At which pressure does Ta3NbO10 (Amm2) have a band gap of 2.675 eV, within 0.020 eV? To find out, we run PBEsol calculations in VASP at several settings. Calculations are available only at 0, 1.5, 3 and 4.5 GPa, so the answer has to be chosen from among these settings.

Starting at 3 GPa, the result is 2.914 eV.

This is too high, and with a single run it is not clear which way to go, so a second run is made at 4.5 GPa. It gives 2.977 eV.

The last step went the wrong way, so the next run is at 0 GPa, on the other side. It gives 2.666 eV.

That is close enough to the target, and the search is complete after three runs.

The table below lists every run described above, in the order in which it was carried out.

| pressure (GPa) | band gap (eV) |
|---|---|
| 3 | 2.914 |
| 4.5 | 2.977 |
| 0 | 2.666 |